### Searching crystals that contain mercury for a target maximum atomic spin moment

We have 11 crystals that contain mercury and want the one whose maximum atomic spin moment is 5.35 μB, within 0.20 μB. Each candidate gets its own r2SCAN calculation in VASP 6.6.1, one after another. Earlier calculations provide the volume per atom for all of the candidates, collected in this table:

| candidate | structure | volume per atom (Å³) |
|---|---|---|
| Eu2AlHg | Heusler | 28.1 |
| Eu2HgTe2Se | I4/mmm | 32.0 |
| LiSmHg2 | Heusler | 24.2 |
| Cr2HgS4 | spinel | 19.5 |
| Mn4Hg2TeSe5 | P3m1 | 28.0 |
| Eu2InHg | Heusler | 29.6 |
| V2HgP4O14 | P-1 | 12.3 |
| MnHgTe2 | Cm | 33.4 |
| TiHg | P4/nmm | 18.8 |
| Mn5HgSe2S4 | P3m1 | 24.1 |
| LiGdHg2 | Heusler | 22.6 |

Earlier results for crystals that contain mercury show that a larger volume per atom mostly goes with a larger maximum atomic spin moment, and we use that to pick the next candidate. First up is Eu2AlHg, which gives 6.50 μB. The value lies above the target. A crystal with a smaller volume per atom should help, so LiSmHg2 (24.2 Å³) is next, giving 5.40 μB. So this is the crystal we were looking for.